To find which of 14 crystals of space group Pmm2 reaches a formation energy of −3.3715 eV/atom within 0.1000 eV/atom, the candidates are calculated in turn with PBE in VASP 6.6.1.

The search is guided by the mean atomic mass, which is known for each candidate and listed here.

| candidate | mean atomic mass (u) |
|---|---|
| TiNb3Ni12 | 64.43 |
| TaCo2Ni | 89.38 |
| CaZr2PbO6 | 52.57 |
| Ag2AuIr | 151.23 |
| ZrTiTa2Si4 | 76.67 |
| Zr11VO24 | 39.96 |
| Hf3SnO8 | 65.18 |
| TaNb3C2N2 | 63.96 |
| ZrTiSi2 | 48.82 |
| Ag12Sn3Sb | 110.77 |
| Cr9GaSiGe | 53.20 |
| Lu2Zn4CoPb4 | 136.29 |
| Al3InAsP3 | 45.45 |
| NbVN2 | 42.97 |

Previous results for crystals of space group Pmm2 point to a common trend, in which candidates with a higher mean atomic mass mostly have a higher formation energy. This trend is used to pick the next candidate.

The search begins with Lu2Zn4CoPb4, which gives −0.0769 eV/atom. The last result exceeds the target, so Zr11VO24 is calculated next, with a lower mean atomic mass of 39.96 u. It gives −3.3143 eV/atom. The target of −3.3715 eV/atom is met by Zr11VO24, with a calculated value of −3.3143 eV/atom.